Adjusting the biaxial strain in the (0001) plane to obtain a target mean nearest-neighbour distance for Al2In3Sb3As2 (R3m)

We searched for the biaxial strain in the (0001) plane that brought the mean nearest-neighbour distance of Al2In3Sb3As2 (R3m) to 2.667 Å, within 0.002 Å, using PBE calculations performed with VASP 6.6.1. The grid of settings comprised -2, -1, 0, +1 and +2 % only.

A first calculation was made at −1 % and gave 2.658 Å. The result was too low. It is known that stretching a crystal usually moves its atoms apart. The search therefore moved to 0 %, and this run gave 2.666 Å. The result met the target of 2.667 Å within the tolerance, so no further runs were made.